Finding the thickness of a film with (010) faces that gives TiVSi4 (Amm2) its wanted surface energy

Calculations with PET-OMAD-S in UPET tell us at which thickness of a film with (010) faces the surface energy of TiVSi4 (Amm2) equals 2.17 J/m² within 0.01 J/m². Only the settings 3.5, 5.2, 7 and 8.7 Å are available for a run, and the search stays within them.

The first run, at 5.2 Å, gives 2.10 J/m².

The result lies below the target, and one run leaves the direction open. We therefore calculate at 8.7 Å and find 2.00 J/m².

The last step goes the wrong way, so the next run lies on the other side, at 3.5 Å. It gives 2.17 J/m².

With this value inside the tolerance, no further run is needed.